For CaMg2N2 (P-3m1), which biaxial strain in the (0001) plane gives a density of 3.132 g/cm³, within 0.007 g/cm³? We answer this with calculations in VASP, using LDA. The choice of settings is limited to -2.4, -1.6, -0.8 and 0 %, and no further values can be calculated.

We begin at 0 %, which gives 3.078 g/cm³. So far the result is too low. Given that stretching a crystal usually lowers its density, the setting on the side indicated is −0.8 %, and it yields 3.111 g/cm³.

A linear estimate from the last two runs puts the target at roughly −1.31 %. We therefore run at −1.6 %, the closest available setting, and obtain 3.144 g/cm³. Since −1.6 % and −0.8 % are adjacent settings whose results lie on opposite sides of 3.132 g/cm³, and neither is close enough, no setting satisfies the tolerance. The best available is −1.6 %, which gives 3.144 g/cm³. Linear interpolation suggests the target would lie at about −1.31 %.